The biaxial strain in the (0001) plane at which W3MoTe8 (P-6m2) reaches a set in-plane stress

Runs with rev-vdW-DF2 in VASP are used to find the biaxial strain in the (0001) plane at which W3MoTe8 (P-6m2) reaches an in-plane stress of −3.809 GPa. A deviation of up to 0.500 GPa is accepted. Calculations are available only at -3, -1.5, +1.5 and +3 %.

A first calculation at +3 % yields 4.142 GPa. A result that is too high calls for a change of setting. The change is chosen because more stretching needs more tensile stress. +1.5 % is taken next. It yields 2.177 GPa.

A linear estimate from the last two runs puts the target near −3.1 %. The closest setting that can be used is −3 %. The run there gives −5.166 GPa. By a straight line through the last two results, the target lies at about −2.2 %. Of the available settings, −1.5 % is nearest. It yields −2.429 GPa. The search ends without a match. The results for the adjacent settings −3 % and −1.5 % bracket the target of −3.809 GPa. Both miss the tolerance. The nearer result is −5.166 GPa, from −3 %. A straight line between them crosses the target at about −2.3 %.

The following table repeats the runs from the text. Their order matches the order in which they were made.

```
strain (%)	in-plane stress (GPa)
3	4.142
1.5	2.177
-3	-5.166
-1.5	-2.429
```